**The biaxial strain in the (001) plane at which Ge2Se3S (C2) reaches a set strain normal to the plane**

The strain normal to the plane of Ge2Se3S (C2) depends on the biaxial strain in the (001) plane. The aim is a value of 2.613 %, within 0.300 %. The runs use PBEsol in VASP. Calculations are available only at -2.4, -1.2, +1.2 and +2.4 %.

A first calculation at +1.2 % yields -1.214 %.

A result that is too low calls for a change of setting. The change is chosen because a crystal that is stretched in a plane usually gets thinner across it. -2.4 % is taken next. It yields 2.711 %. This is within the tolerance. The search ends here.